Matching a wanted electron affinity among films with (11-20) faces

Which of 12 films with (11-20) faces has an electron affinity of 4.6 eV, to within 0.1 eV? We calculate the electron affinity with r2SCAN in the unnamed plane-wave code, one candidate at a time. We did not relax the structures with the same method: that step had already been done with PBEsol.

We start from values of band gap that were already calculated for every candidate:

| candidate | crystal structure | film | band gap (eV) |
|---|---|---|---|
| Si4GeC(11-20) | P3m1 | 3.6 Å | 0.735 |
| Ge3Sn(11-20) | P3m1 | 10.4 Å, H-capped | 1.067 |
| AlInSbP(11-20) | R3m | 10.5 Å | 0.542 |
| GeSn3C2(11-20) | P3m1 | 7.5 Å | 0.402 |
| AlInAs2(11-20) | R3m | 10.4 Å | 1.128 |
| Si2Ge3Sn(11-20) | P3m1 | 6.1 Å, H-capped | 1.705 |
| Pb3TeSeS(11-20) | P3m1 | 8.7 Å | 1.379 |
| In5As3N2(11-20) | R3m | 5.9 Å | 0.537 |
| CdSnSb2(11-20) | R3m | 9.3 Å | 0.202 |
| In2AsP(11-20) | R3m | 4.2 Å | 1.917 |
| Al2InAsP2(11-20) | P3m1 | 4.0 Å | 2.314 |
| LaLuY2O6(11-20) | P3m1 | 7.4 Å | 3.223 |

We let earlier results for films with (11-20) faces guide the choice. In those, a larger band gap mostly came with a smaller electron affinity. First we calculate Al2InAsP2(11-20) and find 3.6 eV. The result is below the target. We therefore try Pb3TeSeS(11-20), with a smaller band gap of 1.379 eV, and obtain 3.5 eV. The result for Pb3TeSeS(11-20) moved away from the target, against the rule of thumb, so the band gap is not all that counts. We continue the search. We fall short of the target, so the next candidate is GeSn3C2(11-20), with a smaller band gap of 0.402 eV. Its result is 4.2 eV. The value lies below the target. Moving to a smaller band gap, we calculate CdSnSb2(11-20), whose band gap is 0.202 eV, and get 4.5 eV. This crystal meets the requirement, which completes the search.